Target lattice parameter c of Cu2HgSiS4 (I-42m) and the corresponding pressure

Calculations with PBEsol in VASP were used to find the pressure at which Cu2HgSiS4 (I-42m) attains a lattice parameter c of 10.258 Å, within 0.020 Å. No settings other than 0, 2, 4, 6 and 8 GPa can be used in the calculations.

The search was begun at 2 GPa, where 10.152 Å was obtained. The result up to this point was too low. This, together with the fact that pressure usually shortens the lattice parameters, led to 0 GPa being calculated next, and 10.246 Å was obtained. With this, the target was reached to within the tolerance after two runs in total.